## Screening films that contain carbon by electron affinity

Goal: an electron affinity of 4.14 eV, to within 0.08 eV. The candidates are 11 films that contain carbon. PBEsol calculations in VASP are run for one at a time. The structures were relaxed beforehand with PBE, a different method. Earlier calculations give the band gap of each candidate. The table lists them.

| candidate | crystal structure | film | band gap (eV) |
|---|---|---|---|
| BaCd2TeC(11-20) | P3m1 | 4.4 Å | 0.7 |
| Si3Ge3SnC(010) | Cm | 3.8 Å | 0.7 |
| HfTi2Si3C6(010) | Cm | 14.5 Å | 0.5 |
| LiBC5(010) | Amm2 | 11.5 Å | 0.2 |
| SiGe2C(11-20) | P3m1 | 7.2 Å | 0.2 |
| Al4C3(11-20) | R-3m | 6.7 Å | 1.4 |
| SiC(10-10) | wurtzite | 16.1 Å, H-capped | 2.4 |
| Al2CS(11-20) | R3m | 6.9 Å | 1.1 |
| SnC(11-20) | wurtzite | 7.2 Å, H-capped | 2.4 |
| Sc2SeC(11-20) | R-3m | 7.0 Å | 0.7 |
| Si2Ge2SnC(100) | Imm2 | 3.8 Å | 0.8 |

For films that contain carbon, earlier results help. When the band gap is larger, the electron affinity is mostly smaller. The choice follows this trend.

The search begins with Al2CS(11-20). It gives 3.81 eV. Below target, so the search turns to a smaller band gap. Si2Ge2SnC(100) has 0.8 eV and gives 4.13 eV. This is within the tolerance. It is the crystal we were looking for.